The question here is at which share of Te replaced by S the lattice parameter b of Cd3HgTe4 (Cm) comes to 4.5710 Å, to within 0.0200 Å. Calculations with Stillinger-Weber in LAMMPS are used to find it. Keep in mind that runs are possible at 0, 25, 50, 75 and 100 % and at no other settings.

We begin at 25 %, which gives 4.4380 Å. This is too low, and a single run does not tell us which way to go, so we make a second run at 75 %. It gives 4.2294 Å. The direction was wrong, so we go to the other side, to 0 %. There the value is 4.5783 Å. This is within the tolerance, so the search ends here.